Search over share of Ti replaced by Si for a target lattice parameter a of TiRu (CsCl type)

Using Quantum ESPRESSO with PBEsol, we change the share of Ti replaced by Si for TiRu (CsCl type) until its lattice parameter a lies within 0.007 Å of 3.044 Å. Only 0, 25, 50, 75 and 100 % are available as settings for the runs.

The first run, at 25 %, gives 3.005 Å. The value is too low, and with only one run the direction is open, so a second run is made at 75 %. Result: 2.934 Å. Wrong direction. The run at 0 %, on the opposite side, gives 3.044 Å. The result is close enough to 3.044 Å, and the search ends here.